# Target volume per atom of InAlSb2 (P-4m2): scan over share of Al replaced by Ga

The question was at which share of Al replaced by Ga the volume per atom of InAlSb2 (P-4m2) would come to 31.55 Å³, with a tolerance of 0.01 Å³. Calculations with PET-MAD-S 1.6+D3(BJ) in UPET 0.3.1 were used to answer it. The available settings were 0, 25, 50, 75 and 100 %, and no runs were made at other values.

At 100 %, the first calculation gave 31.37 Å³. The opening run sat at one end of the range of settings, and its result was too low. That left settings on one side only, and the run at 50 % that followed gave 31.49 Å³.

Drawing a straight line through the last two results gave about 25 % for the target. The run at 25 %, the nearest possible setting, gave 31.55 Å³. With this result inside the tolerance, the search was complete after three runs.